## Selecting among crystals that contain bismuth by Debye temperature

Which of 10 crystals that contain bismuth reaches a Debye temperature of 186.2 K, within 5.0 K? Candidates are calculated one after another with PET-OMat-S in UPET 0.3.1.

Mean atomic mass is already known for each candidate:

```json
[
  {"candidate": "Nb3Bi (Pm-3n)", "mean atomic mass (u)": 121.92},
  {"candidate": "Fe2RuBiO6 (R3)", "mean atomic mass (u)": 51.77},
  {"candidate": "La4Bi3Sb (Pm-3m)", "mean atomic mass (u)": 163.04},
  {"candidate": "LiBiS2 (R-3m)", "mean atomic mass (u)": 70.01},
  {"candidate": "LiBi (P4/mmm)", "mean atomic mass (u)": 107.96},
  {"candidate": "AuBi (NiAs type)", "mean atomic mass (u)": 202.97},
  {"candidate": "NiCuSnBi (Pmm2)", "mean atomic mass (u)": 112.48},
  {"candidate": "In4BiSb2P (Pmm2)", "mean atomic mass (u)": 117.84},
  {"candidate": "Ni3Sn2BiSb (Cm)", "mean atomic mass (u)": 106.32},
  {"candidate": "YPtBi (half-Heusler)", "mean atomic mass (u)": 164.32}
]
```

For crystals that contain bismuth, earlier results link a higher mean atomic mass to a lower Debye temperature in most cases. This trend guides which candidate comes next.

Starting with La4Bi3Sb, the calculated Debye temperature is 177.7 K. The value is too low. In4BiSb2P, whose mean atomic mass is lower at 117.84 u, gives 186.8 K. With this result inside the tolerance, this crystal is the answer. The search ends.